**Finding the right biaxial strain in the (001) plane for the band gap of ZrTiO4 (I-4m2)**

Our aim was to tune the biaxial strain in the (001) plane until the band gap of ZrTiO4 (I-4m2) came within 0.01 eV of 2.10 eV. All runs were done in FLEUR MaX-R8.1 with WC. All crystal structures come from an earlier relaxation with PBE. The runs were limited to -1, 0, +1 and +2 %, so no other settings were available to us.

We started at 0 % and got 2.18 eV. Since this is too high and we do not yet know which way the value changes, we also ran +2 %, which gives 2.03 eV.

Drawing a straight line through the last two results puts the target near +1.1 %, so we ran the closest available setting, +1 %, and got 2.10 eV. This is close enough to 2.10 eV, and we are done after three runs.

The table below lists all the runs described above, in the order in which they were made.

| strain (%) | band gap (eV) |
|---|---|
| 0 | 2.18 |
| 2 | 2.03 |
| 1 | 2.10 |